The task is to find which of 11 crystals of space group Cmmm that contain oxygen has a density of 7.369 g/cm³, to within 0.100 g/cm³. The density is calculated for one candidate at a time with PET-OMAD-S in UPET 0.3.1. The mean atomic mass of each candidate is already known and is listed below.

```
candidate  mean atomic mass (u)
ZrGeO4                       38
W2Te3O3                     100
ZrHfTi2O8                    41
ZrHfO4                       56
W2SeO9                       49
TiSO                         32
NaSrTa2O6                    57
Ti4C3O                       30
WMo2O9                       43
Hf4C3O                       96
TiSiO4                       23
```

For crystals of space group Cmmm that contain oxygen, previous results indicate that the density is mostly higher where the mean atomic mass is higher. The choice of the next candidate follows this trend. The first candidate is ZrGeO4, with a density of 5.682 g/cm³. The value falls short of the target. We therefore moved to ZrHfO4, whose mean atomic mass is higher at 56 u, and obtained 7.366 g/cm³. This is the crystal sought, and the search ends after two runs.